Among 11 crystals that contain fluorine, one with a minimum direct gap of 9.323 eV, within 0.400 eV, is to be found. Candidates are calculated one at a time with GLLB-SC in GPAW 26.7.0. Prior to these calculations, all structures had been relaxed with PBEsol. For guidance, the already known mean atomic mass of every candidate is tabulated below.

| candidate | mean atomic mass (u) |
|---|---|
| Li6MgF8 (Fm-3m) | 14.53 |
| NaSbF6 (Fm-3m) | 32.34 |
| Rb2PdF6 (Fm-3m) | 43.48 |
| LiF (wurtzite) | 12.97 |
| Cs2SiF6 (Fm-3m) | 45.32 |
| SrIF (P6_3/mmc) | 77.84 |
| CsCaF3 (cubic perovskite) | 46.00 |
| KMgF3 (cubic perovskite) | 24.08 |
| MgHgH3F (Amm2) | 41.15 |
| CsNbF6 (R-3) | 42.48 |
| SnF2 (P4_12_12) | 52.24 |

Among crystals that contain fluorine, a higher mean atomic mass has mostly gone with a smaller minimum direct gap in earlier results. The choice is guided by this.

First candidate: SnF2. Result: 5.683 eV. The result is too low, so a crystal with a lower mean atomic mass is taken next: MgHgH3F, with 41.15 u. It gives 1.477 eV. The result for MgHgH3F moved away from the target, against the rule of thumb. So the mean atomic mass is not all that counts. The search continues. Since the last value falls short of the target, a candidate with a lower mean atomic mass is chosen. Li6MgF8 (14.53 u) gives 14.371 eV. The last two results, joined by a straight line, point to a mean atomic mass of about 24.95 u. Nearest among those left is KMgF3 (24.08 u), which gives 13.244 eV. The result is too high, so a crystal with a higher mean atomic mass is taken next: NaSbF6, with 32.34 u. It gives 9.313 eV. The target of 9.323 eV is met by this crystal. The search is complete after five runs.